Task for HfO2 (P4_2/nmc): tune the strain along [001] under uniaxial stress until the minimum optical phonon frequency hits 83.17 cm⁻¹, within 2.00 cm⁻¹. All runs use PBEsol in VASP. The only settings we can calculate are -1, 0, +1 and +2 %.

At 0 % the calculation returns 93.94 cm⁻¹. Above target, direction unknown. Second run at -1 %: 104.59 cm⁻¹. We fit a straight line to the last two runs, which hits the target near +1.0 %. The run at +1 %, closest to that, gives 83.31 cm⁻¹. This meets the target of 83.17 cm⁻¹, so no further runs are needed.